At which share of Te replaced by Se does the mean nearest-neighbour distance of Zn3CdTe4 (P-43m) reach 2.562 Å, within 0.009 Å? To answer this I ran calculations with PET-OMAD-S in UPET. Only the settings 0, 25, 50, 75 and 100 % can be run, and no values in between.

The starting point was 100 %, where the result was 2.472 Å.

50 % was tried next, because the first run, made at the end of the range of settings, gave a value that was too low and left candidates on one side only. It gave 2.533 Å.

On a straight line through the two latest runs, the target falls at about 26 %. The run at 25 %, the closest available, gave 2.562 Å.

As this is within the tolerance, no further runs were needed. The search took three runs in total.